We look for the biaxial strain in the (0001) plane that brings the volume per atom of Ga2In3Sb4As (R3m) to 32.1 Å³, with a tolerance of 0.1 Å³. Each run uses MACE-MPA-0 in MACE. Only the settings -2.4, -1.6, -0.8 and 0 % are available for runs.

Run one uses 0 % and returns 32.5 Å³.

So far the result is too high. We know that stretching a crystal usually gives it more volume. This tells us which side to search, and the next run uses −0.8 %, which gives 32.1 Å³. That meets the target within the tolerance. The search ends here, after two runs.